Target: mean nearest-neighbour distance of Ti (fcc) equal to 2.840 Å, within 0.005 Å. The thickness of a film with (110) faces needed is found from PET-OMat-S calculations in UPET 0.3.1. Only the settings 5.7, 11.5, 17.2 and 22.9 Å are available for calculation.

At 11.5 Å, 2.811 Å is obtained. The value is below the target. A second run at 22.9 Å is made to find the direction and gives 2.855 Å. The runs at 11.5 Å and 22.9 Å lie on either side of the target, so 17.2 Å is tried. 2.841 Å is obtained. The result lies within the tolerance of the target, so the search was ended after three runs.

The table below lists each run described above, in the sequence in which it was made.

<table>
<tr><th>thickness (Å)</th><th>mean nearest-neighbour distance (Å)</th></tr>
<tr><td>11.5</td><td>2.811</td></tr>
<tr><td>22.9</td><td>2.855</td></tr>
<tr><td>17.2</td><td>2.841</td></tr>
</table>